## Identifying, among phosphorus-doped crystals, a crystal with a specified maximum gap near the Fermi level

Among 10 phosphorus-doped crystals, a crystal is sought with a maximum gap near the Fermi level of 0.96 eV, within a tolerance of 0.03 eV. The maximum gap near the Fermi level of each candidate is calculated in turn with LDA, using VASP 6.6.1.

For each candidate, the change in volume per atom has been determined in earlier calculations. These values are collected below.

```json
[
  {"candidate": "HfSeS", "crystal structure": "P3m1", "defect": "P-doped, +1.5% biaxial strain in the (0001) plane, cell of 27 atoms", "change in volume (%)": -1.619},
  {"candidate": "GaAs", "crystal structure": "wurtzite", "defect": "P-doped, cell of 36 atoms", "change in volume (%)": -0.700},
  {"candidate": "SrCaO2", "crystal structure": "R-3m", "defect": "P-doped, cell of 28 atoms", "change in volume (%)": 4.995},
  {"candidate": "Si2Ge", "crystal structure": "P3m1", "defect": "P-doped, cell of 36 atoms", "change in volume (%)": -0.818},
  {"candidate": "Sn4SeS7", "crystal structure": "R3m", "defect": "P-doped, cell of 24 atoms", "change in volume (%)": 0.204},
  {"candidate": "GaAlAs2", "crystal structure": "R3m", "defect": "P-doped, cell of 28 atoms", "change in volume (%)": -0.809},
  {"candidate": "ZnCdSeS", "crystal structure": "P3m1", "defect": "P-doped, cell of 32 atoms", "change in volume (%)": -1.233},
  {"candidate": "TiSi3C4", "crystal structure": "P3m1", "defect": "P-doped, cell of 32 atoms", "change in volume (%)": 3.410},
  {"candidate": "Ta2O5", "crystal structure": "Cmmm", "defect": "P-doped, cell of 28 atoms", "change in volume (%)": 1.614},
  {"candidate": "Si7Ge", "crystal structure": "R3m", "defect": "P-doped, cell of 32 atoms", "change in volume (%)": -1.085}
]
```

The choice is guided by a trend in earlier results for phosphorus-doped crystals: those with a larger change in volume per atom mostly show a larger maximum gap near the Fermi level.

For P-doped Ta2O5, the first candidate, the calculation yields 0.64 eV.

To raise the result, the search moves to a larger change in volume per atom, selecting P-doped TiSi3C4 (3.410 %). The value obtained is 0.98 eV.

This crystal is therefore the one sought, and the search ends.